We search 9 crystals of two elements for a Debye temperature of 1509.5 K, with a tolerance of 20.0 K, calculating one candidate at a time with LDA in CP2K 2026.2.

The following table gives the volume per atom for each candidate, as found in earlier calculations.

```
candidate	structure	volume per atom (Å³)
AsI3	P-31m	35.61
LaB6	Pm-3m	9.86
Si3C	P3m1	14.15
SiC3	P-4m2	7.75
FeO	rock salt	9.21
SnC	P6_3mc	15.22
InP	zinc blende	24.90
CaCl2	Pnnm	25.77
Ge3Sn5	P-43m	28.68
```

Earlier results for crystals of two elements show that those with a larger volume per atom mostly have a lower Debye temperature, and we use this to guide the choice.

The first candidate is CaCl2, whose Debye temperature comes out at 247.3 K. This is too low, so the next candidate should have a smaller volume per atom: SiC3, with 7.75 Å³. It gives 1501.6 K. As this falls within the tolerance, the search ends with this crystal, after two runs in total.